This section looks among 10 crystals of space group Pa-3 for one whose Grüneisen parameter lies within 0.01 of 1.58. Each candidate was calculated in turn with PBEsol in VASP 6.6.1. Earlier calculations provide the following values of the bulk modulus for the candidates.

```json
[
  {"candidate": "RhTe2", "bulk modulus (GPa)": 114},
  {"candidate": "SiO2", "bulk modulus (GPa)": 331},
  {"candidate": "RuSe2", "bulk modulus (GPa)": 161},
  {"candidate": "FeSe2", "bulk modulus (GPa)": 146},
  {"candidate": "CuS2", "bulk modulus (GPa)": 94},
  {"candidate": "PtP2", "bulk modulus (GPa)": 197},
  {"candidate": "SnO2", "bulk modulus (GPa)": 212},
  {"candidate": "GeO2", "bulk modulus (GPa)": 257},
  {"candidate": "OsSe2", "bulk modulus (GPa)": 182},
  {"candidate": "RuTe2", "bulk modulus (GPa)": 131}
]
```

Earlier results show a tendency among crystals of space group Pa-3: a higher bulk modulus mostly goes with a smaller Grüneisen parameter. This served as a guide for the choice.

A first calculation for CuS2 gave 1.63.

As the result was above the target, the next candidate needed a higher bulk modulus. RhTe2, with 114 GPa, gave 1.58.

That places the crystal within the tolerance, and the search among the candidates ended there.